Adjusting the pressure to obtain the required volume per atom in AlPd (CsCl type)

This section determines, by r2SCAN calculations in VASP 6.6.1, the pressure that brings the volume per atom of AlPd (CsCl type) to 12.97 Å³ with a tolerance of 0.06 Å³. The set of permitted settings is limited to 0, 5, 10 and 20 GPa, and any run must use one of these.

Starting at 0 GPa yields 14.20 Å³. It is known that pressure lowers the volume per atom. With the present value too high, the search therefore moves to 5 GPa, which returns 13.82 Å³. A straight line through the last two runs reaches the target at about 16.2 GPa. The nearest available setting is 20 GPa, which gives 12.94 Å³. The target is reached to within tolerance, and the search ends.